Target maximum zone-centre phonon frequency without LO shift for YPt3 (Cu3Au type): a search over biaxial strain in the (001) plane

Using UPET 0.3.1 with PET-OMAD-S, the search determines the biaxial strain in the (001) plane at which the maximum zone-centre phonon frequency without LO shift of YPt3 (Cu3Au type) equals 196.6 cm⁻¹, within a tolerance of 0.4 cm⁻¹. No runs can be made between the listed settings, which are -1, 0, +1 and +2 %.

The initial run is made at 0 % and returns 199.6 cm⁻¹.
As the result is too high and the direction of change is not yet known, the workflow tries −1 % next and obtains 205.3 cm⁻¹.
The last step moved the value the wrong way, so the next run is at +1 %, on the other side, and gives 198.1 cm⁻¹.
Continuing in the same direction, which proved correct but insufficient, the run at +2 % yields 196.5 cm⁻¹.
The value is close enough to the target, and the workflow ends the search at this point.